I tried to determine the share of Al replaced by Ga at which AlH3 (Fd-3m) reaches a formation energy of 0.213 eV/atom, allowing a deviation of 0.010 eV/atom. All runs were done with PET-OMat-S in UPET. Only 0, 25, 50, 75 and 100 % could be used as settings in my runs.

I started at 50 % and got 0.105 eV/atom. With the value too low and only one point so far, I needed a second run to see the trend. At 0 % I got -0.038 eV/atom. To correct the wrong direction of the last step, I ran 100 % next and obtained 0.218 eV/atom. Because this result is within the tolerance of the target, I did not need any further runs. From an interpolation between the runs, 0.213 eV/atom itself would be reached at about 97.8 %.